Among 15 crystals of space group Fm-3m, the aim is a Sommerfeld coefficient of 18.23 mJ/(K²·mol of atoms) (tolerance 0.20 mJ/(K²·mol of atoms)). Candidates are calculated one by one using PBEsol+DMFT in w2dynamics. Before the calculations, each crystal structure was relaxed with r2SCAN. The calculations assume a paramagnet at 600 K.

For each candidate, the quasiparticle mass enhancement is known from earlier calculations and is listed below.

| candidate | mass enhancement |
|---|---|
| Nb6AlSnC2 | 1.2 |
| Ti6AlSnC2 | 1.2 |
| In2Ni6C | 1.3 |
| Pd3Sn | 1.0 |
| AlPd7 | 1.2 |
| Co7Pt | 2.6 |
| Ta3Nb | 1.0 |
| Ni7W | 1.9 |
| VW3 | 1.1 |
| In2Co6CN | 2.0 |
| Ta3Ru | 1.0 |
| V3W | 1.3 |
| HfNbIr6 | 1.0 |
| KBaV2O6 | 1.3 |
| WMo3 | 1.1 |

Earlier results for crystals of space group Fm-3m show that a larger quasiparticle mass enhancement mostly goes with a larger Sommerfeld coefficient, which guides the choice of candidates.

First, WMo3 is calculated, yielding 1.68 mJ/(K²·mol of atoms).

This is too low, so a crystal with a larger quasiparticle mass enhancement follows: In2Co6CN, with 2.0. It gives 6.04 mJ/(K²·mol of atoms).

To raise the result, the search moves to a larger quasiparticle mass enhancement with Co7Pt (2.6), which gives 18.16 mJ/(K²·mol of atoms).

This is the crystal sought, and the search ends after three runs.